At which strain along [100] under uniaxial stress does the transverse strain of GaAlAs2 (P-4m2) reach −0.800 %, within 0.080 %? Calculations with LDA in GPAW answer this. The data set covers -3, -1.5, +1.5 and +3 % and no other settings.

We start at +1.5 %. This gives −0.382 %. So far the result is too high. We know that a crystal that is stretched in one direction usually shrinks across it. This points to +3 %, which gives −0.770 %. This is within the tolerance. The search ends here.